For SnPb4Te5 (C2/m), the share of Te replaced by S is sought at which its density comes to 7.47 g/cm³, within 0.04 g/cm³, by means of PBEsol calculations performed with VASP 6.6.1. Calculations are available only at 0, 20, 60, 80 and 100 %, so the answer can be given only in terms of these settings.

The first setting tried is 100 %, which gives 7.28 g/cm³. With the first run at one end of the range producing a value that was too low, only settings lying on one side were left to examine. Of these, 60 % came next, and the result was 7.66 g/cm³. A straight line through the last two runs reaches the target at about 80 %. The nearest available setting is 80 %, which gives 7.47 g/cm³. No further calculation is required, as this result already lies within the tolerance.

All of the calculations mentioned in this section are gathered in the following table, which preserves the order in which they were made.

| share replaced (%) | density (g/cm³) |
|---|---|
| 100 | 7.28 |
| 60 | 7.66 |
| 80 | 7.47 |